## The band gap of BN (Fmm2) as a function of the pressure

This section asks which pressure gives BN (Fmm2) a band gap of 2.986 eV, within 0.020 eV. Each run is an AM05 calculation in Elk. All calculations start from structures that had already been relaxed with rev-vdW-DF2. The calculations are limited to a fixed set of settings, namely 0, 1, 2, 3 and 4 GPa.

The search begins at 1 GPa, with a result of 3.224 eV.

The value is above the target. One run alone cannot tell us the direction, so we try 3 GPa next and obtain 2.988 eV. That is within the tolerance, so the search stops here.